At what strain along [100] under uniaxial stress does the transverse strain of ScBN2 (C2/m) reach -0.7 %, within 0.1 %? Calculations with r2SCAN in VASP 6.6.1 answer this. For this search, the available settings are -2, -1, +1 and +2 %. Values in between cannot be calculated.

We start at -2 %. The result is 0.9 %. Our value is too high. Because a crystal that is stretched in one direction usually shrinks across it, the search moves toward -1 %. That run gives 0.4 %.

Draw a straight line through the last two results. It hits the target at about +1.2 %. We run the nearest setting, +1 %, and get -0.4 %. Next comes a linear estimate. The last two runs point to about +1.7 %. At +2 %, the closest setting, the result is -0.7 %. That is close enough to -0.7 %. The search stops after four runs.